The problem is to find the biaxial strain in the (001) plane at which the minimum direct gap of BaNaZrBiO6 (F-43m) reaches 1.187 eV, within 0.010 eV. Calculations with vdW-DF-C09 in SIESTA are used to answer it. All structures entered the calculations in the form obtained from an earlier relaxation with PBEsol. The search is restricted to the settings at which runs can be performed, namely -0.5, 0, +0.5 and +1 %.

The calculation at 0 %, our starting point, gives 1.275 eV. The value exceeds the target, but one run does not tell us which way to proceed. We therefore try -0.5 %, which gives 1.341 eV. From a linear estimate based on the last two runs, the target should be reached at about +0.67 %. The run at +0.5 %, the nearest possible setting, gives 1.193 eV. At +0.5 % we obtain 1.193 eV, which is within the required tolerance of the target. This concludes the search after three runs.